Target: a lattice parameter a of 6.54 Å for PbTe (rock salt), within 0.01 Å. Calculations with PET-OMat-S in UPET search over pressure. The search is limited to runs at 0, 0.5, 1 and 1.5 GPa.

The search starts at 0 GPa and gets 6.57 Å.

The value so far is too high. Since pressure usually shortens the lattice parameters, the next run uses 0.5 GPa, which gives 6.54 Å.

That meets the target of 6.54 Å within tolerance. The search stops here, after two runs.